The task is to find the isotropic strain at which SiC (wurtzite) has an energy above the undeformed crystal of 24 meV/atom. A result within 3 meV/atom counts. We use PBE in the unnamed plane-wave code. Keep in mind that we cannot pick any setting we like. Runs exist for -3, -2.4, -1.8, -1.2 and −0.6 % and nothing else.

Run one, at −0.6 %, gives 2 meV/atom. Physics tells us that the energy rises as the crystal is deformed further. The value is too low, so we step to −1.8 %. The result is 22 meV/atom. That meets the tolerance. No further runs are needed.